The goal is to find the biaxial strain in the (0001) plane at which the volume per atom for MgSiO3 (R-3) comes to 9.248 Å³, within 0.030 Å³. I ran MACE-MPA-0 calculations in MACE at several settings. For reference, the setup only allows runs at -1.5, 0, +1.5 and +3 %.

Starting at −1.5 %, the result is 8.836 Å³.

The value so far is too low. Since stretching a crystal usually gives it more volume, the next setting to try is 0 %, which gave 9.045 Å³.

The linear estimate from the last two runs is about +1.5 %. I used the nearest available setting, +1.5 %, and got 9.259 Å³.

This one is inside the tolerance, which ends the search.

Here is the complete set of runs in the order they were made:

| strain (%) | volume per atom (Å³) |
|---|---|
| −1.5 | 8.836 |
| 0 | 9.045 |
| 1.5 | 9.259 |